**Which biaxial strain in the (100) plane gives Ga2CuAgSe4 (I-4) the wanted volume per atom**

The target is a volume per atom of 23.254 Å³ for Ga2CuAgSe4 (I-4), within 0.010 Å³, and the setting to find is the biaxial strain in the (100) plane. The runs used MACE-MPA-0+D3(BJ) in MACE. We can only run the calculations at -0.5, 0, +0.5 and +1 %.

The first setting is −0.5 %. The result is 23.124 Å³. The value so far is too low. Since stretching a crystal usually gives it more volume, the next run was +0.5 %, which gave 23.259 Å³. That meets the target: at +0.5 % the value is 23.259 Å³, after two runs.